Calculations with PBE+D3(BJ) in VASP, made for one candidate at a time, are to find which of 13 crystals of space group P3m1 has an elastic constant C12 of 22.85 GPa, within 1.00 GPa. For each candidate the mean nearest-neighbour distance is already known from earlier work of this kind and appears in the table that follows.

| candidate | mean nearest-neighbour distance (Å) |
|---|---|
| Re2Se3S | 2.4839 |
| Sc2Te2ICl | 2.8022 |
| PtAsBr | 2.5564 |
| ZrHf2Se5S | 2.6437 |
| PtSeS | 2.4502 |
| Sn3SeS5 | 2.6019 |
| W2SeS3 | 2.4299 |
| Be2SbI | 2.4075 |
| MgHgS2 | 2.4733 |
| Hf2Se3S | 2.6224 |
| ZnSnS3 | 2.4457 |
| Zr3SeS5 | 2.5706 |
| SnSeS | 2.6432 |

Among crystals of space group P3m1, a larger mean nearest-neighbour distance has mostly gone together with a lower elastic constant C12 in earlier results, and the choice of candidates follows this trend. The first candidate is Sn3SeS5, whose elastic constant C12 comes out as 32.25 GPa. This is too high, so a crystal with a larger mean nearest-neighbour distance comes next: ZrHf2Se5S, with a mean nearest-neighbour distance of 2.6437 Å. It gives 24.29 GPa. Too high a result calls for a larger mean nearest-neighbour distance. The choice falls on Sc2Te2ICl, whose mean nearest-neighbour distance is 2.8022 Å, and it gives 16.99 GPa. After three runs, the search closes without a crystal of the required kind. The rule applied throughout, together with the values obtained, points to a mean nearest-neighbour distance between 2.6437 Å and 2.8022 Å, yet no remaining candidate lies in that range. Of the computed crystals, ZrHf2Se5S comes nearest, with 24.29 GPa.